### Finding the biaxial strain in the (0001) plane that gives VBO3 (R-3c) the density I want

Which biaxial strain in the (0001) plane brings the density of VBO3 (R-3c) to 3.87 g/cm³, within 0.01 g/cm³, can be answered with MACE-MPA-0 calculations in MACE, and that is what was done here. The choice is restricted to -1, -0.5, 0, +0.5 and +1 %, since those are the only settings at which runs can be made.

Starting at -0.5 %, the calculation yields 3.92 g/cm³. The value so far is too high, and since stretching a crystal usually lowers its density, the next setting to try is 0 %, which gives 3.89 g/cm³.

Drawing a straight line through the two most recent points puts the target near +0.33 %, so the next run is at +0.5 %, the closest setting available, and it yields 3.87 g/cm³. That falls within the tolerance, so no further runs are needed.

Here is the full list of runs, in the same order as I went through them above.

```
strain (%)  density (g/cm³)
-0.5                   3.92
0                      3.89
0.5                    3.87
```